The aim here is to find the strain along [001] under uniaxial stress at which GaIn4Sb5 (Imm2) has a uniaxial stress of -0.8 GPa, within 0.1 GPa. The uniaxial stress was calculated with PET-OMAD-S in UPET. Runs could be performed only at -2.4, -1.2, +1.2 and +2.4 %.

At +2.4 %, the first calculation yields 0.9 GPa. At this point the value is too high. It is known that more stretching needs more tensile stress. Following this, we chose +1.2 %, which gives 0.5 GPa. Fitting a straight line to the last two points gives an estimate of about -2.7 %. The next run is at the nearest available setting, -2.4 %, and gives -0.8 GPa. This value is close enough to the target of -0.8 GPa, and no further runs are needed.